This section identifies which of 11 crystals that contain cadmium has a shear modulus of 36 GPa, within 2 GPa. The shear modulus is calculated for one candidate at a time with optB88-vdW in SIESTA 5.4.2. The table below lists the volume per atom of each candidate, taken from earlier calculations.

```json
[
  {"candidate": "CdTe", "structure": "zinc blende", "volume per atom (Å³)": 36.1},
  {"candidate": "CdF2", "structure": "fluorite", "volume per atom (Å³)": 13.6},
  {"candidate": "CdS", "structure": "rock salt", "volume per atom (Å³)": 20.9},
  {"candidate": "ZnCdO2", "structure": "P4/mmm", "volume per atom (Å³)": 11.8},
  {"candidate": "Zn3CdO4", "structure": "Pm-3m", "volume per atom (Å³)": 11.0},
  {"candidate": "CdS", "structure": "zinc blende", "volume per atom (Å³)": 26.1},
  {"candidate": "CdPSe3", "structure": "R-3", "volume per atom (Å³)": 24.9},
  {"candidate": "LaCd", "structure": "CsCl type", "volume per atom (Å³)": 29.7},
  {"candidate": "CdS", "structure": "wurtzite", "volume per atom (Å³)": 26.0},
  {"candidate": "CdO", "structure": "zinc blende", "volume per atom (Å³)": 16.8},
  {"candidate": "Cd2SnPbP4", "structure": "I-4", "volume per atom (Å³)": 27.5}
]
```

For crystals that contain cadmium, previous results show a lower shear modulus in most cases where the volume per atom is larger. This relation directs the search.

Zn3CdO4 is taken first and gives 67 GPa. Since the result is too high, CdS (wurtzite) is chosen next for its larger volume per atom (26.0 Å³). Its calculation yields 16 GPa. By a linear estimate, the target corresponds to a volume per atom of about 20.1 Å³. CdS (rock salt), whose volume per atom of 20.9 Å³ is nearest among the remaining candidates, yields 37 GPa. This crystal thus meets the target of 36 GPa within the tolerance and ends the search after three runs.